To locate the biaxial strain in the (110) plane at which CoSi2 (fluorite) attains a Fermi velocity of 7.700 ×10⁵ m/s within 0.030 ×10⁵ m/s, we performed r2SCAN calculations in the unnamed plane-wave code at several settings. Runs are available at 0, +1, +2 and +3 % and at no other setting.

A first calculation at +2 % gives a value of 7.529 ×10⁵ m/s.

The first value is below the target, and to learn which direction to take, we perform a second run at +1 %, where the result is 7.712 ×10⁵ m/s.

The run at +1 % gives 7.712 ×10⁵ m/s, which is within the tolerance, so the search is complete after two runs.

If the runs are interpolated, the setting at which the value is exactly 7.700 ×10⁵ m/s comes to about +1.07 %.